A survey of crystals that contain arsenic for a prescribed minimum direct gap

To find a crystal with a minimum direct gap of 1.425 eV, within 0.080 eV, among 16 crystals that contain arsenic, the candidates are calculated successively with PBEsol in Quantum ESPRESSO 7.5. The structures used here are those obtained from a previous relaxation with PBE. The following table lists the candidates together with their known mean atomic mass.

| candidate | structure | mean atomic mass (u) |
|---|---|---|
| Ga5As2P3 | I-4m2 | 59 |
| CaZnAsI | Pmm2 | 77 |
| Al5In2As5P2 | R3m | 57 |
| AlGa5As6 | P3m1 | 69 |
| Al5As2P3 | I-4m2 | 38 |
| AlB4SbAs4 | Cm | 49 |
| Al3Ga4As4P3 | R3m | 54 |
| Al4Sb3As | P3m1 | 69 |
| CaMgAsI | Pmm2 | 67 |
| Mg2As2O7 | C2/m | 28 |
| Hg2As3I | C2/c | 125 |
| Al2In4As3P3 | P3m1 | 69 |
| SiSbAsO7 | P6_3 | 34 |
| Al3Sb2As | P3m1 | 67 |
| AlInAs2 | R3m | 73 |
| AlGa2As3 | Imm2 | 65 |

For crystals that contain arsenic, earlier results suggest that a higher mean atomic mass usually accompanies a smaller minimum direct gap, and the candidates are chosen with this in mind.

The first calculation, for Ga5As2P3, gives a minimum direct gap of 0.855 eV. This result is too low, so a crystal with a lower mean atomic mass is taken next: AlB4SbAs4, with a mean atomic mass of 49 u. It gives 0.719 eV. The outcome for AlB4SbAs4 runs against the guiding tendency and takes the value further from the target. The mean atomic mass is therefore an imperfect guide, and the search goes on. To raise the result, the search moves to a lower mean atomic mass, selecting Mg2As2O7 (28 u). The value obtained is 3.201 eV. A straight line through the last two results places the target at a mean atomic mass of about 43 u. Of the remaining candidates, Al5As2P3 comes closest, with 38 u, and gives 1.454 eV. This crystal is therefore the one sought, and the search ends.